Here we search for the biaxial strain in the (010) plane that gives AlIn3N4 (Cm) a band gap of 0.83 eV, within 0.01 eV. Each run is a calculation with SCAN in GPAW. A different method, r2SCAN, was used earlier to relax the crystal structures. Only the settings -2.25, -1.5, -0.75 and 0 % can be used for the runs, so we have to pick from this list.

Our first run is at 0 %. It gives 0.67 eV. Here is what we know so far: the first run used the end of the range, and its value is too low. The remaining settings all lie on one side of it. Trying -1.5 % next, we get 0.83 eV. That is close enough to the target of 0.83 eV, so the search stops here after two runs.